Selecting from crystals of space group R3m that contain sulfur by mean nearest-neighbour distance

We look for a crystal among 12 crystals of space group R3m that contain sulfur whose mean nearest-neighbour distance is 2.45 Å, to within 0.02 Å. Each candidate is calculated in turn with PBEsol, using Quantum ESPRESSO 7.5.

The following table lists the candidates together with their known mean atomic mass.

```
candidate    mean atomic mass (u)
MgPbSeS                        86
Zn3Cd2Te2S3                    77
Mg4CdS5                        37
Hg2TeS                        140
Zn3CdSeS3                      60
AlCuSO                         35
MnCdSeS                        70
CdHgS2                         94
MnZnSeS                        58
AlTlSeS                        86
MnHgSeS                        92
IrHS2                          64
```

Since earlier results for crystals of space group R3m that contain sulfur show that a higher mean atomic mass mostly goes with a larger mean nearest-neighbour distance, the mean atomic mass serves as a guide in this search.

A first calculation, for AlCuSO, yields 2.14 Å. Since the value is too low, the next candidate is IrHS2, with a higher mean atomic mass of 64 u. Its result is 1.81 Å. Contrary to the rule of thumb, IrHS2 lies further from the target than before. So the mean atomic mass does not decide alone, and we go on. Since the value is too low, the next candidate is CdHgS2, with a higher mean atomic mass of 94 u. Its result is 2.53 Å. From a linear estimate through the last two results, the target lies near a mean atomic mass of 91 u. The closest remaining candidate is MnHgSeS, at 92 u, which gives 2.57 Å. This does not follow the rule of thumb: MnHgSeS takes the result away from the target. Other factors besides the mean atomic mass play a part, and the search goes on. To bring the value down, we go to a lower mean atomic mass. The candidate Zn3Cd2Te2S3, at 77 u, gives 2.44 Å. It matches the target of 2.45 Å within the tolerance, and the search stops after five runs.